The task is to find which of 10 crystals of three elements has an elastic constant C12 of 154.2 GPa, within 6.0 GPa. The elastic constant C12 is calculated for one candidate at a time, with PBEsol in GPAW. The following table gives the volume per atom of every candidate, as found in earlier calculations.

```
candidate         structure  volume per atom (Å³)
BaLiBi             P6_3/mmc                32.421
BaSnO3     cubic perovskite                14.021
Ta2NbC3               P-3m1                10.966
ZnIn2Se4              P-42m                26.411
GaAlAs2                P3m1                22.992
Ba3GeS4               Pm-3m                29.489
ZrHfN2                 R-3m                11.591
SnSO                  P2_13                15.582
ZnCdSe2               P-4m2                25.044
Cd2AgAu             Heusler                18.108
```

Among crystals of three elements, a larger volume per atom has mostly gone together with a lower elastic constant C12 in earlier results. This trend, which we apply only within crystals of three elements, guides our choice.

The search starts with BaSnO3, for which the result is 85.6 GPa. The value is too low. A smaller volume per atom should help, so we take Ta2NbC3, whose volume per atom is 10.966 Å³, and obtain 173.2 GPa. Drawing a straight line through the last two results, we expect the target near a volume per atom of 11.629 Å³. The closest remaining candidate is ZrHfN2 (11.591 Å³), which yields 155.1 GPa. We have therefore found the crystal in question and can stop here.